This search aims to find the biaxial strain in the (001) plane at which MgSn5O6 (P4mm) attains a band gap of 0.69 eV, to within 0.02 eV, using r2SCAN+D3(BJ) calculations in GPAW 26.7.0. Because the runs could be performed only at -0.8, 0, +0.8 and +1.6 %, the search for the wanted value is restricted to these settings.

The first run, at 0 %, gives 0.56 eV. This is too low, and a single run does not show which way to go, so a second run is made at +1.6 %. It gives 0.81 eV. From the last two runs, a linear estimate puts the target at roughly +0.83 %. At +0.8 %, the closest setting available, the result is 0.68 eV. The value is therefore acceptable, and the search concludes after three runs in total.